## The biaxial strain in the (0001) plane needed for a given in-plane stress of ZrOs2 (P6_3/mmc)

At which biaxial strain in the (0001) plane does the in-plane stress of ZrOs2 (P6_3/mmc) reach -13.45 GPa, within 1.00 GPa? Calculations with PBEsol in VASP 6.6.1 answer the question. Calculations are available only at -2.4, -1.2, +1.2 and +2.4 %.

The calculation at +2.4 %, the first in the series, gives 9.32 GPa. So far the value is too high. It is known that more stretching needs more tensile stress, and this points to -1.2 % as the next setting. The calculation there gives -6.24 GPa. A linear estimate from the two latest runs gives about -2.9 %. Running at -2.4 %, the closest available setting, yields -13.26 GPa. Since the value is now within the tolerance, no further runs are needed. The search took three runs in all.